We have 13 crystals that contain sodium. We want one with a longitudinal speed of sound of 4.6 km/s, give or take 0.1 km/s. Each candidate is calculated in turn, using PET-OMAD-S+D3(BJ) in UPET.

We already know the volume per atom of every candidate from earlier calculations. Here they are.

```
candidate            volume per atom (Å³)
Na3LiVInO6 (P1)                      13.9
BaNa2S2 (P-3m1)                      25.3
NaSrIn3P4 (P-43m)                    26.3
NaLi2As (Heusler)                    15.0
NaTaSeS (P-6m2)                      17.7
Na2Li2VInO6 (Cm)                     13.8
NaAlSi2N4 (I-4)                      10.2
NaTaO3 (P4/mbm)                      11.7
Na4VInO6 (Cm)                        14.3
NaLi3VInO6 (P1)                      11.7
Na4SrCaV8O24 (P422)                  13.7
NaVSeS (P-6m2)                       16.4
NaInW2O8 (P2)                        11.9
```

Here a rule from crystals that contain sodium helps. As the volume per atom goes up, the longitudinal speed of sound mostly goes down in these crystals. We choose accordingly.

1. We start with Na4VInO6. The result is 4.8 km/s.
2. Above the target, so the next candidate should have a larger volume per atom. NaLi2As, at 15.0 Å³, gives 5.2 km/s.
3. NaLi2As did not behave as the rule of thumb predicts. Its result lies further from the target. So more than the volume per atom is at play. On to the next step. Since the value exceeds the target, the next candidate should have a larger volume per atom. This is NaTaSeS, at 17.7 Å³, which yields 4.6 km/s.

That is our crystal. In total we made three runs.